# Screening crystals that contain barium by maximum zone-centre phonon frequency without LO shift

Among 9 crystals that contain barium, find one with a maximum zone-centre phonon frequency without LO shift of 157.5 cm⁻¹ to within 20.0 cm⁻¹. Each candidate needs its own PBE calculation in the unnamed code. From earlier calculations we have the bulk modulus of all candidates. The table lists them.

| candidate | bulk modulus (GPa) |
|---|---|
| BaSrGa4 (Pmmm) | 39 |
| BaAu2PbO4 (C2/m) | 60 |
| BaNb2PbO6 (P4/mmm) | 173 |
| BaEuSi4 (P-3m1) | 56 |
| BaF2 (fluorite) | 54 |
| Ba2ZrNbO6 (P4/mmm) | 158 |
| CsBa2AsBr2 (P-6m2) | 20 |
| BaAl4Si3 (P4/mmm) | 45 |
| Ba2SrZr3O9 (P4/mmm) | 151 |

Earlier work on crystals that contain barium helps here. In those crystals, the maximum zone-centre phonon frequency without LO shift mostly rises as the bulk modulus rises. So we pick candidates accordingly. First up is BaAl4Si3, with a result of 359.5 cm⁻¹. That is too high. So we pick a crystal with a lower bulk modulus: CsBa2AsBr2, whose bulk modulus is 20 GPa. It gives 151.9 cm⁻¹. The search ends here. This crystal is the one.